For Ba2TeO (P3m1), the task is to locate the pressure that gives a density of 4.8 g/cm³, with a tolerance of 0.1 g/cm³. The runs are done with PBE in VASP. We cannot choose the setting freely, because runs are possible only at 0, 1.5, 3 and 4.5 GPa.

At 0 GPa, the starting point, the result is 4.3 g/cm³.

As pressure raises the density, and the present value is too low, the search moves towards 1.5 GPa. With this setting we obtain 4.6 g/cm³.

A straight line through the last two runs reaches the target at about 2.5 GPa. The nearest setting available is 3 GPa, which gives 4.8 g/cm³.

This agrees with the target within the tolerance, which concludes the search.